The goal is a Debye temperature of 494 K for BAs (zinc blende), with a tolerance of 10 K. We vary the share of As replaced by Sb and calculate each case with PET-OMAD-S in UPET. The choice is restricted. Runs are possible at 0, 33.3, 66.7, 83.3 and 100 %, and not at values in between.

Our first run is at 83.3 %. It yields 439 K. The result is too low, but one point alone does not show the direction. A second run at 100 % gives 427 K. A straight line through the last two runs reaches the target at about 7 %. The nearest available setting is 0 %, which gives 623 K.

A linear estimate from the last two runs puts the target at about 66 %. The closest setting we can use is 66.7 %, and it gives 464 K. One side of the target is covered by 0 %, the other by 66.7 %. The next run, at 33.3 %, sits between them and gives 534 K. The search ends without a match. The results for 33.3 % and 66.7 % bracket 494 K, yet neither falls within the tolerance. We keep 66.7 % as the closest, at 464 K. A linear estimate places the target near 52 %.